### Searching sheets that contain tellurium for a given interlayer binding energy

This entry searches 9 sheets that contain tellurium for one with an interlayer binding energy of 0.6356 J/m², within 0.0070 J/m². Each candidate is calculated in turn with LDA in SIESTA.

The table below lists the layer spacing of each candidate, taken from earlier calculations.

| candidate | form | layer spacing (Å) |
|---|---|---|
| Cr2TeSe2 | turned 180°, Te over Cr | 9.0171 |
| MoTeS | parallel, Te over Mo | 6.4592 |
| WTeS | parallel, S over W | 6.3756 |
| Ga2TeSe | turned 180°, Te over Ga | 8.0793 |
| SnBiSbTe4 | parallel, Te over Bi | 14.0311 |
| ScSbTe3 | turned 180°, Te over a deeper Te | 10.1037 |
| CoTe2 | parallel, Te over Co | 5.8109 |
| ScBiTeSe2 | turned 180°, Te over Bi | 9.7152 |
| InTe | parallel, Te over Te | 9.5478 |

As a guide, earlier results show that sheets that contain tellurium with a larger layer spacing mostly have a lower interlayer binding energy.

The search starts with InTe, which gives 0.1011 J/m². Too low. Moving to a smaller layer spacing, the next choice is CoTe2 (5.8109 Å), which yields 0.6360 J/m². So this is the crystal in question, and the search stops after two runs.